This search looks among 12 crystals of space group Pmma that contain nitrogen for one with a maximum zone-centre phonon frequency without LO shift of 659.9 cm⁻¹, within 10.0 cm⁻¹. Candidates are calculated one by one with MACE-MPA-0 in MACE. The candidates and their known mean atomic masses are listed below.

```
candidate  mean atomic mass (u)
LaZrNO2                   55.23
LuHfNO2                   79.89
LaHfNO2                   72.68
LuZrNO2                   62.44
YHfNO2                    62.68
AlMoN2                    37.74
NbVN2                     42.97
AlHgNO                    64.39
LaGeNO2                   51.51
YZrNO2                    45.23
Mn2Fe2N                   47.11
NbMoN2                    54.22
```

For crystals of space group Pmma that contain nitrogen, earlier results link the mean atomic mass and the maximum zone-centre phonon frequency without LO shift. A higher mean atomic mass mostly means a higher maximum zone-centre phonon frequency without LO shift. The choice of candidates follows this rule. AlHgNO is the first candidate. It gives 875.9 cm⁻¹. The value exceeds the target. YZrNO2, whose mean atomic mass is lower at 45.23 u, is calculated next. It gives 866.4 cm⁻¹. Too high. A crystal with a lower mean atomic mass is next. AlMoN2 has 37.74 u and gives 615.9 cm⁻¹. A linear estimate from the last two results gives a mean atomic mass of about 39.06 u. The closest remaining candidate is NbVN2, at 42.97 u. It gives 662.5 cm⁻¹. This crystal meets the target. The search took four runs.